WMoTe4 (single layer): mean nearest-neighbour distance against biaxial strain in its plane

Question: at which biaxial strain in its plane does the mean nearest-neighbour distance of WMoTe4 (single layer) reach 2.7316 Å, within 0.0010 Å? Calculations with PBEsol in GPAW answer it. The only available settings are 0, +1.2, +2.4 and +4.8 %.

The search starts at 0 %, which gives 2.7202 Å. Stretching a crystal usually moves its atoms apart. With the current value too low, the next setting is +1.2 %, which yields 2.7257 Å. A straight line through the two latest runs hits the target at about +2.5 %. At +2.4 %, the nearest available setting, the result is 2.7315 Å. The result is within tolerance, which ends the search after three runs.